Finding the pressure that gives HfWO5 (I4mm) a chosen density

The question here is at which pressure the density of HfWO5 (I4mm) reaches 5.704 g/cm³, within 0.030 g/cm³. I answered it with PET-OMAD-S calculations in UPET. We were limited to runs at 0, 2.5, 5 and 10 GPa.

The first calculation is at 0 GPa. The result is 5.473 g/cm³.

So far the result is too low. Since pressure raises the density, the next setting should be 5 GPa. The run with 5 GPa gives 5.684 g/cm³. This result is within the tolerance of the target. The search ends here.